Which of 13 crystals of three elements has a bulk modulus of 218 GPa, within 7 GPa? The bulk modulus is calculated with PBE in VASP, one candidate at a time.

Candidates and their mean nearest-neighbour distance, known from earlier calculations:

```
candidate         structure  mean nearest-neighbour distance (Å)
RbPbBr3    cubic perovskite                               3.2372
MnHgS2                 P3m1                               2.4585
Ta2SiGe                Pmmm                               2.6263
Al3Ni2Rh             P4/mmm                               2.5276
Zn2CdO3                P3m1                               2.0241
GaInSb2                 R3m                               2.7407
ScGaN2                 R-3m                               2.1885
In3As2P               I-4m2                               2.6368
Si7SnC8                  Pm                               1.9036
TaCuO3                 R-3c                               2.0162
Sc3HfN4               Pm-3m                               2.2566
HfTiC                  Cmmm                               2.1806
Al4NiCu3              Im-3m                               2.5629
```

Earlier results show a pattern for crystals of three elements. Those with a larger mean nearest-neighbour distance mostly have a lower bulk modulus, which guides the next pick. The search starts with Al3Ni2Rh, which gives 170 GPa. That is too low, so a crystal with a smaller mean nearest-neighbour distance is next: Sc3HfN4, at 2.2566 Å. It gives 221 GPa. The match to 218 GPa identifies this crystal as the one sought. Two runs were made in all.